Calculations with PBE in Quantum ESPRESSO were run for Al2Ga2BiAs3 (Pm) to find the strain along [100] under uniaxial stress giving a volume per atom of 26.006 Å³, within 0.010 Å³. The available settings were -1, -0.5, 0, +0.5 and +1 %, and no runs were made at other values.

Starting at 0 %, the calculation returned 25.941 Å³. The next setting followed from physics: stretching a crystal usually gives it more volume. As the value was too low, we ran +1 %, which gave 26.072 Å³.

The last two runs, joined by a straight line, pointed to about +0.50 %. The next run was therefore made at +0.5 %, the nearest available setting, and gave 26.003 Å³. This was close enough to the target, and we stopped the search at that point.